### Searching films with (001) faces that contain oxygen for a chosen ionisation energy

The target is an ionisation energy of 7.56 eV, within 0.10 eV, and the candidates are 16 films with (001) faces that contain oxygen. Calculations with HSE06@PBE in GPAW 26.7.0 are run for one of them at a time. The crystal structures were relaxed beforehand with r2SCAN. Earlier calculations give the band gap of each candidate, as listed below.

| candidate | crystal structure | film | band gap (eV) |
|---|---|---|---|
| ZrGeO4(001) | I4_1/a | 10.5 Å | 5.85 |
| NaSbO2(001) | C2/c | 6.6 Å | 2.66 |
| Na2Be2O3(001) | P2_1/c | 4.9 Å | 4.50 |
| Ta2O5(001) | C2/c | 8.0 Å | 4.85 |
| GeSnO4(001) | I4_1/a | 8.0 Å | 2.99 |
| NaReO4(001) | I4_1/a | 5.8 Å | 5.41 |
| BiPO4(001) | Cmcm | 3.6 Å | 4.60 |
| SiO2(001) | C2/c | 3.4 Å | 6.74 |
| MgO(001) | rock salt | 6.3 Å | 5.06 |
| YNbO4(001) | P2/c | 7.9 Å | 5.62 |
| SiGeO4(001) | C2 | 19.0 Å | 5.06 |
| NbAlO4(001) | C2/m | 12.3 Å | 5.32 |
| Ag2CO3(001) | P2_1/m | 4.9 Å | 2.90 |
| Al2Ge2O7(001) | C2/c | 13.7 Å | 5.39 |
| SrWO4(001) | I4_1/a | 5.9 Å | 6.34 |
| MgSiO3(001) | C2/c | 4.9 Å | 5.11 |

For films with (001) faces that contain oxygen, earlier results suggest that where the band gap is larger, the ionisation energy is mostly higher as well. That points us toward the next candidate.

The search begins with GeSnO4(001), whose ionisation energy turns out to be 9.21 eV. Too high. The next candidate, NaSbO2(001), has a smaller band gap of 2.66 eV and gives 5.52 eV. The straight line through the two most recent results meets the target at a band gap near 2.84 eV. So Ag2CO3(001) is next, at 2.90 eV, and it gives 6.85 eV. Here the search comes to an end, and without a result. What the computations and the guiding rule tell us is that the band gap of the wanted crystal lies between 2.90 eV and 2.99 eV. None of the candidates still untried sits in that range. For reference, the closest we got was 6.85 eV, for Ag2CO3(001), across three runs in total.